## Which value of the pressure gives RbC8 (Fddd) the required mean nearest-neighbour distance

Here is a search problem. For RbC8 (Fddd), at which pressure does the mean nearest-neighbour distance come to 1.58 Å within 0.01 Å? The runs use r2SCAN in VASP. Only the settings 0, 4, 8 and 16 GPa are open to us, so we work with these.

At 0 GPa, the first calculation gives 1.62 Å. The value so far is too high. Since pressure usually brings the atoms closer together, the next setting should be 4 GPa. It gives 1.60 Å.

A linear estimate from the last two runs puts the target at roughly 8.0 GPa. The nearest setting we can use is 8 GPa, which gives 1.58 Å. This is within the tolerance, so the search ends here.